The aim here is to find the thickness of a film with (0001) faces at which GeO2 (P3_221) has a minimum direct gap of 3.062 eV, give or take 0.030 eV, using calculations with PBE in Quantum ESPRESSO. The crystal structures had already been relaxed with LDA before these calculations were made. The choice is limited, as the calculations can be carried out only at 5.6, 7.5, 9.4 and 11.3 Å.

The first run, at 5.6 Å, gives 2.273 eV. The search began at an extreme setting, and the result came out too low. That leaves settings on one side only. Trying 9.4 Å next gives 3.142 eV.

The runs at 5.6 Å and 9.4 Å fall either side of the target, so 7.5 Å, lying between them, comes next. The result is 3.066 eV. The result is within the tolerance, so the search finishes after three runs.